## Search for a band gap target among crystals that contain zirconium

The task is to find, among 13 crystals that contain zirconium, one with a band gap within 0.1 eV of 1.8 eV. Each candidate requires a separate LDA calculation in GPAW. All calculations use structures previously relaxed with PBE.

The mean atomic mass of each candidate, known beforehand, is given in the table.

| candidate | structure | mean atomic mass (u) |
|---|---|---|
| SrZrAl2O6 | R32 | 32.9 |
| Zr3Si3N8 | Pm | 33.6 |
| Zr2TiN3 | P2/m | 45.4 |
| ZrMnOsMo | I-4m2 | 108.1 |
| KZrCuS3 | Cmcm | 48.3 |
| Ba2ZrHfO6 | Fm-3m | 64.0 |
| ZrTa2Co8Ir | Cm | 93.1 |
| ZrTiO4 | P4/mmm | 33.8 |
| SrCaZr2O6 | Cmmm | 40.6 |
| Zr2HfGeO8 | Cm | 46.8 |
| ZrHfNbN3 | P2_1/m | 67.4 |
| ZrTa3Si4 | Pmm2 | 93.3 |
| Zr2SiGeO8 | Cmmm | 34.3 |

Rule from earlier results, limited to crystals that contain zirconium: a higher mean atomic mass mostly goes with a smaller band gap. This rule guides the choice.

Starting with ZrMnOsMo, the calculated band gap is 0.0 eV.

Too low. Next: ZrHfNbN3, with a lower mean atomic mass (67.4 u). Result: 0.0 eV.

The value is below the target, which calls for a lower mean atomic mass. Zr2SiGeO8, at 34.3 u, gives 1.1 eV.

The result falls short of the target. The next candidate has a lower mean atomic mass: Zr3Si3N8 (33.6 u), giving 1.8 eV.

This crystal is the one sought, and the search ends after four runs.